### The maximum zone-centre phonon frequency without LO shift of SrLi2SnS4 (I-42m) as a function of pressure

The aim is to find the pressure that brings the maximum zone-centre phonon frequency without LO shift of SrLi2SnS4 (I-42m) to 374.2 cm⁻¹, to within 2.0 cm⁻¹. Calculations use r2SCAN in the unnamed plane-wave code. Any run has to use one of 0, 1, 2 and 3 GPa.

At 0 GPa, the first result is 365.3 cm⁻¹.

Since the opening run used a limiting setting and its value was too low, only one side is left to try. Running 1 GPa next gives 375.0 cm⁻¹. This lies within the tolerance of the target, so the search ends after two runs.